### The minimum direct gap of GaAs (zinc blende) as a function of thickness of a film with (110) faces: locating the target

The question for GaAs (zinc blende) is at which thickness of a film with (110) faces its minimum direct gap reaches 0.907 eV, within 0.020 eV. We are answering it with PBE calculations in VASP. Only 6.1, 10.2, 14.2 and 18.3 Å are open to us as settings for the runs.

Starting from 6.1 Å, we get 0.976 eV.

A value that is too high from the very end of the range narrows things down to one side. Our next run therefore used 10.2 Å, and it returned 0.895 eV. This is close enough to the target of 0.907 eV, and we stop after two runs.